## A prescribed mean nearest-neighbour distance for BN (zinc blende) and the share of N replaced by P required to reach it

Calculations with PBEsol, performed with SIESTA, are used to establish at which share of N replaced by P the mean nearest-neighbour distance of BN (zinc blende) comes to 1.80 Å within 0.02 Å. The settings open to calculation are restricted to 0, 25, 50, 75 and 100 %.

At 0 %, the first run yields 1.57 Å.

The first run was made at the outermost setting available, and the value it gave lies below the target. Only settings on one side therefore remain, and the next run is made at 25 %, which gives 1.66 Å.

A straight line drawn through the last two points meets the target at about 64 %. The next run is carried out at the nearest available setting, 75 %, with the result 1.79 Å.

This is within the tolerance, and the search ends.